I have 9 crystals that contain zinc to choose from, and I want one with an elastic constant C12 of 136 GPa within 4 GPa. I compute the elastic constant C12 for one candidate at a time, with PBE in the unnamed plane-wave code. The table below gives the volume per atom of each candidate, as known from earlier calculations.

| candidate | structure | volume per atom (Å³) |
|---|---|---|
| Sc2ZnO4 | spinel | 12.174 |
| K4ZnAsP | R3m | 36.205 |
| HfZn2SnO6 | R3 | 11.862 |
| Y3ZnTlP4 | P-43m | 30.341 |
| ZnBe3O4 | I-42m | 8.144 |
| ZnNi3O4 | Pm-3n | 9.601 |
| ZnAl2Se4 | I-4 | 24.836 |
| MgZnSe2 | R3m | 25.235 |
| ZnSnP2 | I-42d | 23.239 |

For crystals that contain zinc, the elastic constant C12 is mostly lower where the volume per atom is larger, according to earlier results. This guided my choice. Starting with ZnAl2Se4, I get 26 GPa for the elastic constant C12. Since the result is too low, I moved to ZnBe3O4, whose volume per atom is smaller at 8.144 Å³. The result is 137 GPa. This is the crystal I was looking for, so the search ends after two runs.